Finding the pressure that gives ZnCu2PbSe4 (I-4) the right lattice parameter c

This search looks for the pressure that brings the lattice parameter c of ZnCu2PbSe4 (I-4) to 11.277 Å, to within 0.010 Å, using HISS in the unnamed code. Runs are available at 0, 2, 4 and 6 GPa and at no other settings.

To begin with, a run at 2 GPa gives 11.376 Å. It is known that pressure usually shortens the lattice parameters. Since the value found so far is too high, the search shifts accordingly to 4 GPa, where the result is 11.277 Å. The result sits close enough to the target to count as a hit, and the search finishes after two runs.